The task is to find, among 9 crystals of four elements, a crystal with a formation energy of -2.0755 eV/atom, to within 0.0800 eV/atom, calculating one candidate at a time with PBEsol in Quantum ESPRESSO 7.5.

The earlier calculations give us the mean nearest-neighbour distance of every candidate, as the table shows:

```
candidate	structure	mean nearest-neighbour distance (Å)
BaAl2PbO6	I-42m	2.04
HfNbCN	P4/mmm	2.23
AlIn3As2P2	Pmm2	2.49
PtGe3TeSe3	P4/mmm	2.73
Sr2HfTiO6	Pmm2	2.08
LiAlPI	P6_3mc	2.42
TaAlAgIr	F-43m	2.73
Sr2RuSnO6	I4/m	2.11
Al3In2B3N8	Pm	1.73
```

We lean on earlier results for crystals of four elements here, which show that those with a larger mean nearest-neighbour distance mostly also have a higher formation energy.

Beginning with HfNbCN, we get a formation energy of -1.2672 eV/atom. The value lies above the target. A crystal with a smaller mean nearest-neighbour distance should help, so BaAl2PbO6 (2.04 Å) is next, giving -2.2884 eV/atom. A straight line through the last two results puts the target at a mean nearest-neighbour distance of about 2.08 Å. Among the candidates left, Sr2HfTiO6 comes nearest with 2.08 Å, and it gives -3.3424 eV/atom. The result for Sr2HfTiO6 moved away from the target, against the rule of thumb, so the mean nearest-neighbour distance isn't the whole story. Still, the search goes on. We're below the target, so we pick Sr2RuSnO6, whose mean nearest-neighbour distance of 2.11 Å is larger. That gives -2.0325 eV/atom. That settles it: this crystal is the one we were looking for.